### Progress on finding a wanted transverse speed of sound among crystals that contain chromium

This report follows a search among 14 crystals that contain chromium. The target is a transverse speed of sound of 2.49 km/s within 0.10 km/s, and we calculate each candidate with PBEsol in VASP 6.6.1. Below, we list the mean atomic mass of each candidate, available before the search.

<table>
<tr><th>candidate</th><th>structure</th><th>mean atomic mass (u)</th></tr>
<tr><td>Cr3B2</td><td>P4/mbm</td><td>35.5</td></tr>
<tr><td>CrBe2Co</td><td>Heusler</td><td>32.2</td></tr>
<tr><td>Cr3Mo</td><td>Fm-3m</td><td>63.0</td></tr>
<tr><td>MnCr3AlGa</td><td>P4mm</td><td>51.3</td></tr>
<tr><td>TiCrC2</td><td>R-3m</td><td>31.0</td></tr>
<tr><td>VCr</td><td>CsCl type</td><td>51.5</td></tr>
<tr><td>Cr2AsP</td><td>Pmn2_1</td><td>52.5</td></tr>
<tr><td>Cr3Si</td><td>Fm-3m</td><td>46.0</td></tr>
<tr><td>TiCr2WC2</td><td>P4mm</td><td>60.0</td></tr>
<tr><td>Cr4CN3</td><td>Pm-3m</td><td>32.8</td></tr>
<tr><td>CsCrS2</td><td>R-3m</td><td>62.3</td></tr>
<tr><td>Cr2Tl</td><td>I4/mmm</td><td>102.8</td></tr>
<tr><td>Cr4AlGa</td><td>P4/nmm</td><td>50.8</td></tr>
<tr><td>TiCrN</td><td>P3m1</td><td>38.0</td></tr>
</table>

For crystals that contain chromium, earlier results show that the transverse speed of sound mostly falls as the mean atomic mass rises, with a higher mean atomic mass giving a lower transverse speed of sound. This steers the search.

The first candidate is Cr3B2, and its transverse speed of sound comes out at 5.65 km/s. The last value lies above the target, so the next candidate needs a higher mean atomic mass. We choose Cr2Tl (102.8 u), which gives 2.47 km/s. With this result the crystal matches 2.49 km/s, and the search stops after two runs.